We want to find the biaxial strain in its plane at which HfS2 (single layer) has a maximum zone-centre phonon frequency without LO shift of 321 cm⁻¹, within 1 cm⁻¹. To find it, we use calculations with MS2, carried out in GPAW 26.7.0. Calculations are available only at the following settings: 0, +0.75, +1.5 and +2.25 %.

Our starting point is +2.25 %, which gives 317 cm⁻¹.

Since the first run already sat at one end of the range of settings and its value was too low, the remaining candidates all lie on one side of it. Of these, +1.5 % comes next, and it gives 321 cm⁻¹.

The result lies within the tolerance, so no further runs are needed.